## Selecting among crystals of space group P-3m1 by shear modulus

Among 14 crystals of space group P-3m1, one with a shear modulus of 88.0 GPa is wanted, to within 3.0 GPa. The shear modulus is obtained for each candidate in turn with SevenNet-0+D3(BJ), using SevenNet 0.13.0. Values of the formation energy for all candidates, obtained in earlier calculations, are collected in the table below.

| candidate | formation energy (eV/atom) |
|---|---|
| Ba3ZrHf2O9 | −3.4624 |
| Zr2TiVS8 | −1.3448 |
| Ca2NF | −2.1180 |
| In2SeS | −0.5462 |
| Ca2HN | −0.8838 |
| Rb2BaMgP2O8 | −2.6373 |
| Ba3ZrPb2O9 | −2.3428 |
| Ca2NCl | −1.7329 |
| MgB2F8 | −3.0288 |
| Mo2TeSe3 | −0.6218 |
| CdH2O2 | −1.1133 |
| YScAl2O6 | −3.3466 |
| Ba3ZrSn2O9 | −2.7148 |
| YGa2InO6 | −2.3139 |

Earlier results for crystals of space group P-3m1 show that those with a higher formation energy mostly have a lower shear modulus. This trend, which holds for crystals of space group P-3m1, guides the choice of candidates.

First, CdH2O2 is calculated, giving a shear modulus of 19.3 GPa. Too low, so the search moves to a lower formation energy. YScAl2O6, at −3.3466 eV/atom, yields 86.7 GPa. This crystal matches the target within the tolerance and is the one sought.